Our aim is to find the thickness of a film with (110) faces at which ZnS (zinc blende) has a surface energy of 0.480 J/m², within 0.004 J/m². To this end we carry out a series of PBE calculations in SIESTA 5.4.2. The calculations, however, can be carried out only at 3.9, 7.7, 11.6 and 15.4 Å, so any answer has to come from among these settings.

We begin at 3.9 Å, where the calculation yields 0.393 J/m². A value that is too low at an end of the range tells us which way to go, since settings exist on one side only. The next step is 11.6 Å, and this run gives 0.493 J/m².

Because the target sits between the results at 3.9 Å and 11.6 Å, we next try 7.7 Å, between those settings, and find 0.482 J/m². The result therefore lies close enough to the target of 0.480 J/m², and we stop after three runs.